To find which of 12 films with (100) faces reaches an ionisation energy of 5.545 eV within 0.080 eV, the candidates are calculated one by one with PBE in Quantum ESPRESSO 7.5.

For each candidate, the band gap is already known from earlier calculations and is given in the following table.

| candidate | crystal structure | film | band gap (eV) |
|---|---|---|---|
| Al3Ga2As2P3(100) | Imm2 | 5.9 Å | 0.46 |
| BaSeO4(100) | Pnma | 9.2 Å | 3.57 |
| Ag2IBr(100) | P4/nmm | 6.4 Å | 0.51 |
| KAlF4(100) | – | 7 Å, F at the surface | 6.37 |
| SrBr2(100) | Pnma | 17.3 Å | 4.43 |
| Sr2ZrTiO6(100) | I4/m | 8.5 Å | 2.88 |
| YTeF(100) | P4/nmm | 12.2 Å | 0.91 |
| In3SbP2(100) | I-4m2 | 8.8 Å | 0.62 |
| Mg5Te2S3(100) | I-4m2 | 4.3 Å | 1.82 |
| LuInO3(100) | C2/m | 5.8 Å | 2.25 |
| YScO3(100) | Pnma | 8.6 Å | 3.28 |
| CsPbBr3(100) | I4/mcm | 8.3 Å | 2.64 |

Earlier results for films with (100) faces show that those with a larger band gap mostly have a higher ionisation energy. This guides the choice among the candidates. First, KAlF4(100) is calculated, giving an ionisation energy of 9.069 eV. To bring the value down, the next candidate is YTeF(100), whose band gap is smaller at 0.91 eV. The result is 4.571 eV. Linear estimation from the last two results gives a band gap of about 2.09 eV. Of the remaining crystals, LuInO3(100), at 2.25 eV, lies nearest, and it yields 6.076 eV. From a straight line through the last two points, a band gap of about 1.78 eV should meet the target. The nearest candidate left is Mg5Te2S3(100), at 1.82 eV, giving 4.876 eV. Taken together, the four runs narrow the expected band gap of the wanted crystal to the range between 1.82 eV and 2.25 eV, with 5.545 eV as the aim. None of the candidates not yet tried lies in that range, so the search stops here. The closest value obtained was 6.076 eV, for LuInO3(100).